**The maximum gap near the Fermi level of CuBSe2 (I-42d) as a function of share of Se replaced by Bi**

At which share of Se replaced by Bi does the maximum gap near the Fermi level of CuBSe2 (I-42d) reach 0.95 eV, within 0.04 eV? This is answered here by calculations with LDA in GPAW 26.7.0. Structural relaxation was done beforehand, with r2SCAN. For reference, the available settings are 0, 5, 12.5 and 25 %, and no others.

Starting at 25 %, the calculation gives 0.71 eV.

Since the first run already used the outermost setting and fell short, only one side of the range is left to try. With 5 %, the value comes out at 1.26 eV.

A straight line through the last two runs reaches the target at about 16.3 %. The nearest available setting is 12.5 %, which gives 0.92 eV.

The result meets the target within the tolerance, which ends the search after three runs.